Finding the pressure that sets the volume per atom of Co3RuSi8 (R-3m)

For Co3RuSi8 (R-3m), the pressure is changed until the volume per atom is 12.867 Å³, within 0.030 Å³. All runs are done with PBE in the unnamed code. Only the values 0, 2.5, 5 and 7.5 GPa can be sampled in the calculations.

A first run at 2.5 GPa yields 13.209 Å³. The last value was too high. It is known that pressure lowers the volume per atom. This points to 5 GPa as the next setting. The run gave 13.039 Å³. The last two runs, joined by a straight line, point to about 7.5 GPa. At 7.5 GPa, the nearest available setting, the result is 12.880 Å³. The value is within the tolerance. No further runs are needed. The search took three runs.